Finding the pressure that gives TaPbSe2 (P-6m2) a chosen volume per atom

For TaPbSe2 (P-6m2), the question is at which pressure the volume per atom reaches 22.510 Å³, within 0.060 Å³. Calculations with PBEsol in GPAW answer it one run at a time. Only the following settings can be computed: 0, 1, 2, 3 and 4 GPa.

A first calculation at 0 GPa yields 23.693 Å³. With the current result too high, physics offers a clear hint: pressure lowers the volume per atom. Following that hint, the search moves to 2 GPa, which gives 23.053 Å³. If the result changed in a straight line, the target would lie at about 3.7 GPa. The run at 4 GPa, the nearest available setting, gives 22.500 Å³. The value now falls within the accepted range around the target, so the search is complete after three runs.

Taken together, the runs described above look like this, listed in the order they were performed.

| pressure (GPa) | volume per atom (Å³) |
|---|---|
| 0 | 23.693 |
| 2 | 23.053 |
| 4 | 22.500 |